For Bi3SbPClO4 (Cm), the biaxial strain in the (001) plane is sought that gives a band gap of 0.95 eV, with a tolerance of 0.01 eV. All runs use PBE in GPAW. The protocol allows calculations at -1.2, 0, +1.2 and +2.4 % and at no intermediate or further settings.

At +2.4 % the first result is 1.12 eV. The first run used an end setting of the range and its result was too high, so only settings on one side remain. The next is 0 %, which gives 1.01 eV. The last two runs, joined by a straight line, place the target at about −1.3 %. At −1.2 %, the nearest setting available, the result is 0.96 eV. The value is within the tolerance, which ends the search after three runs.